Problem: at which biaxial strain in the (001) plane does the mean nearest-neighbour distance of La2ZnAgSb4 (P-4m2) reach 3.077 Å, within 0.003 Å? We answer this with RPBE calculations in SIESTA. Calculations are available only at the following settings: -3, -2, -1 and 0 %.

We begin at -2 % and obtain 3.067 Å.
Physics tells us that stretching a crystal usually moves its atoms apart. With the current value too low, the search moves to -1 %, which gives 3.083 Å.
Here the search ends without success. The results for -2 % and -1 %, two neighbouring settings, bracket the target of 3.077 Å, and neither is close enough. We report -1 % as the closest, with 3.083 Å. A straight line between the two would reach the target at about -1.4 %.